A worked search: volume per atom across crystals that contain oxygen

We have 11 crystals that contain oxygen. We want one with a volume per atom of 13.838 Å³, give or take 0.400 Å³. Each candidate is calculated in turn, using revTPSS in VASP.

To guide the choice, we use the mean atomic mass. It is known for all candidates, as listed below.

```
candidate          mean atomic mass (u)
Sr2SnO4 (I4/mmm)                     51
Al3Ga3WO12 (R3)                      35
Al3InO6 (R3)                         29
ZnO (wurtzite)                       41
NdO (zinc blende)                    80
Li2O (Pn-3m)                         10
MgGaInO4 (R3m)                       39
MgCdSnO3 (Pmm2)                      51
SnO2 (P6_3/mmc)                      50
CaSb2O6 (P-31m)                      42
TiGeSeO2 (Pmm2)                      46
```

For crystals that contain oxygen, past results show a trend. When the mean atomic mass is higher, the volume per atom is mostly larger as well. We let this guide the search.

Candidate one is MgCdSnO3, with a result of 17.373 Å³. Too high, so the next pick has a lower mean atomic mass. That is ZnO, at 41 u, and it comes out at 11.962 Å³. Since the value is too low, a crystal with a higher mean atomic mass is chosen next. This is TiGeSeO2, with 46 u, and it gives 15.507 Å³. A linear estimate from the last two results points to a mean atomic mass near 44 u. The closest remaining candidate is CaSb2O6, with 42 u. Its result is 13.636 Å³. This crystal is the one we were looking for.